Goal: pick, from 11 crystals that contain germanium, a crystal with a maximum zone-centre phonon frequency without LO shift of 588.84 cm⁻¹ within 30.00 cm⁻¹. The maximum zone-centre phonon frequency without LO shift comes from PET-MAD-S 1.6 runs in UPET 0.3.1, one candidate at a time. The table below lists the mean nearest-neighbour distance of each candidate from earlier calculations.

| candidate | mean nearest-neighbour distance (Å) |
|---|---|
| Ge9C (Cm) | 2.27 |
| Si5GePb2 (Cm) | 2.47 |
| Si3GeSnC3 (Pmm2) | 2.01 |
| Zr3Ge4Sn (P3m1) | 2.64 |
| Th2Ge (I4/mcm) | 3.10 |
| Si2Ge3PbN8 (C2) | 1.78 |
| InGe4Bi3Te10 (Pm) | 2.84 |
| GeSn2C (Pmn2_1) | 2.30 |
| VAlGe2 (R3m) | 2.49 |
| Ta3SiGe4 (P-43m) | 2.46 |
| SiGe (R3m) | 2.38 |

For crystals that contain germanium, earlier results link a larger mean nearest-neighbour distance to a lower maximum zone-centre phonon frequency without LO shift in most cases, and the search follows this trend. The search begins with Zr3Ge4Sn. Its maximum zone-centre phonon frequency without LO shift comes out at 267.07 cm⁻¹. That is too low, so the next candidate has a smaller mean nearest-neighbour distance: Ge9C, at 2.27 Å. It gives 602.22 cm⁻¹. This crystal meets the target of 588.84 cm⁻¹, so the search ends after two runs.